Finding a given formation energy among crystals that contain zirconium

The target is a formation energy of −0.462 eV/atom, within 0.090 eV/atom, among 11 crystals that contain zirconium. Each candidate's formation energy is calculated in turn with HSE06 in the unnamed code. The volume per atom for each candidate, from earlier calculations:

<table>
<tr><th>candidate</th><th>structure</th><th>volume per atom (Å³)</th></tr>
<tr><td>ZrHfTiAlN</td><td>Pmma</td><td>15.9</td></tr>
<tr><td>Zr2Ti2SiGe</td><td>P4mm</td><td>18.0</td></tr>
<tr><td>ZrTiSi</td><td>P-62m</td><td>17.4</td></tr>
<tr><td>ZrWO4</td><td>Pc</td><td>11.0</td></tr>
<tr><td>ZrRuSi</td><td>Pnma</td><td>16.0</td></tr>
<tr><td>Zr4CN2</td><td>I4/mmm</td><td>14.0</td></tr>
<tr><td>ZrTa8Nb</td><td>P-1</td><td>18.5</td></tr>
<tr><td>Ba2ZrSnO6</td><td>Fm-3m</td><td>14.3</td></tr>
<tr><td>ZrCdCu2Te4</td><td>Aem2</td><td>30.9</td></tr>
<tr><td>ZrTi5O6</td><td>P-62m</td><td>10.5</td></tr>
<tr><td>Ca3ZrHf2N6</td><td>C2/m</td><td>13.1</td></tr>
</table>

Earlier results for crystals that contain zirconium show that those with a larger volume per atom mostly have a higher formation energy. I used this to choose the candidates.

Ca3ZrHf2N6 comes first. The calculation gives −1.630 eV/atom.

The value is too low, so a larger volume per atom is needed. ZrTa8Nb, at 18.5 Å³, gives 0.058 eV/atom.

A straight line through the last two results puts the target at a volume per atom of about 16.8 Å³. Of those left, ZrTiSi comes nearest (17.4 Å³), and it gives −0.886 eV/atom.

That is too low, so the next candidate has a larger volume per atom: Zr2Ti2SiGe, at 18.0 Å³. It gives −0.462 eV/atom.

This is the crystal in question. The search is finished after four runs.